Among 11 crystals of space group I-42d, one is sought whose formation energy equals -1.108 eV/atom, to within 0.040 eV/atom. Candidates are calculated one after another with PET-OMAD-S, using UPET 0.3.1.

Each candidate's mean atomic mass has been determined previously and is shown below.

| candidate | mean atomic mass (u) |
|---|---|
| KGaS2 | 43.24 |
| ZnSnP2 | 61.51 |
| Al2AsP | 39.96 |
| TlCuSe2 | 106.47 |
| SiPbP2 | 74.31 |
| GeSnP2 | 63.32 |
| GaCuSe2 | 72.80 |
| MgSnAs2 | 73.21 |
| InCuSe2 | 84.08 |
| MgZnS2 | 38.45 |
| NaInS2 | 50.48 |

Among crystals of space group I-42d, previous calculations indicate that a higher mean atomic mass generally accompanies a higher formation energy. The search is directed accordingly. The search begins with MgSnAs2, for which the calculation gives -0.269 eV/atom. The value lies above the target. The next candidate is therefore MgZnS2, with a lower mean atomic mass of 38.45 u, and its calculation yields -1.115 eV/atom. Accordingly, this is the crystal sought, and no further candidates need to be examined.